Target: an elastic constant C13 of 121.28 GPa, within 6.00 GPa. Candidates: 15 crystals that contain niobium. Each is calculated in turn with r2SCAN in VASP. Known values of the volume per atom, from earlier calculations:

```
candidate  structure  volume per atom (Å³)
NbSi2         I4/mmm                  14.7
NbMoN2         P-6m2                  10.5
NbRu          P4/mmm                  15.8
NbS           I4_1md                  15.6
KNbS3            R3m                  23.9
NbMoC2        P4/mmm                  10.8
ScNbB4        P6/mmm                   9.5
NbSiBi        P4/nmm                  19.6
Ta2NbP3        P-3m1                  16.1
TaNbSi2       P4/mmm                  16.9
Ta2NbC3        P-3m1                  11.2
TiNbAl2       P4/mmm                  16.3
NbCu3Te4       I-42m                  27.0
NbAl          P4/mmm                  16.7
LaNbGe2O8      I-4m2                  12.7
```

The choice is guided by earlier results for crystals that contain niobium: where the volume per atom is larger, the elastic constant C13 is mostly lower.

The first candidate is NbMoC2, with an elastic constant C13 of 153.03 GPa. The last result is too high. A larger volume per atom points to LaNbGe2O8 (12.7 Å³), which gives 120.85 GPa. A match. Search finished after two runs.